We want the mean nearest-neighbour distance of InN (wurtzite) to be 2.185 Å, give or take 0.001 Å. The setting we change is the biaxial strain in the (0001) plane. Each run is a PBE calculation in CP2K 2026.2. The calculations can be done at -2.25, -1.5, -0.75 and 0 %. No other settings are available.

First run: at 0 %, we get 2.193 Å. With the value too high, we look to what we know: stretching a crystal usually moves its atoms apart. This points to -0.75 %, which gives 2.185 Å. The search ends here, after two runs, since this result meets the target within the tolerance.